### Selecting from crystals that contain zinc by band gap

Calculations with r2SCAN+rVV10 in VASP are used to find which of 12 crystals that contain zinc has a band gap of 1.92 eV to within 0.10 eV, treating one candidate at a time. Prior to these calculations, the structures had been relaxed with PBEsol. The following table lists the candidates with their previously known mean atomic mass.

| candidate | mean atomic mass (u) |
|---|---|
| ZnGeO2 (Pmc2_1) | 42.50 |
| ZnHgSeS (R3m) | 94.25 |
| Zn2AgAu (Heusler) | 108.90 |
| ScZnGaO4 (R3m) | 34.87 |
| Ca2Zn2S3O (Pmm2) | 40.39 |
| ZnSe (wurtzite) | 72.18 |
| Sc4ZnCdO8 (F-43m) | 34.69 |
| Zn4CdS5 (R3m) | 53.42 |
| Zn4CdSe5 (R3m) | 76.88 |
| MgZn2Cd3Te6 (P31m) | 104.82 |
| Zn3GaInO6 (R3m) | 43.33 |
| ZnGa4CdO8 (F-43m) | 41.76 |

In earlier results for crystals that contain zinc, the mean atomic masses and band gaps mostly move in opposite directions: a higher mean atomic mass goes with a smaller band gap. The search draws on this. The first calculation concerns Zn4CdS5. Its band gap comes out at 2.13 eV. The result lies above the target. Moving to a higher mean atomic mass, the next candidate is ZnSe (72.18 u), which gives 1.96 eV. With this result inside the tolerance, the search identifies this crystal as the one sought.